The question is which of 11 crystals of space group Pm has an effective electron mass of 0.808 mₑ, within 0.050 mₑ. The effective electron mass is calculated for one candidate at a time with r2SCAN in GPAW.

For each candidate, band gap is already known from earlier calculations and is listed here:

| candidate | band gap (eV) |
|---|---|
| Al3InO6 | 2.38 |
| LaLuSc2O6 | 3.74 |
| Al6As5P | 1.71 |
| AlIn3Sb4 | 0.46 |
| AlIn3As4 | 0.61 |
| AlIn3P4 | 1.60 |
| ZrHfTiGeO8 | 3.87 |
| SiGe4SnN8 | 2.43 |
| ZnCdBi4O12 | 0.31 |
| ScAlGaInAs4 | 1.00 |
| Si4GePbN8 | 2.04 |

Earlier results for crystals of space group Pm indicate that those with a larger band gap mostly have a larger effective electron mass, and the choice was guided by this.

For ScAlGaInAs4, taken as the first candidate, 0.120 mₑ is obtained. As the result is below the target, SiGe4SnN8 was chosen next for its larger band gap (2.43 eV). This gives 0.270 mₑ. Too low a value is obtained, so the search moves to a larger band gap. ZrHfTiGeO8, at 3.87 eV, gives 1.692 mₑ. Too high a value is obtained, so the search moves to a smaller band gap. LaLuSc2O6, at 3.74 eV, gives 1.408 mₑ. The search is concluded without a match. Based on the results so far and the selection rule used, the sought crystal should have a band gap between 2.43 eV and 3.74 eV, but none of the untried candidates falls in that range. The closest result, 0.270 mₑ, was obtained for SiGe4SnN8.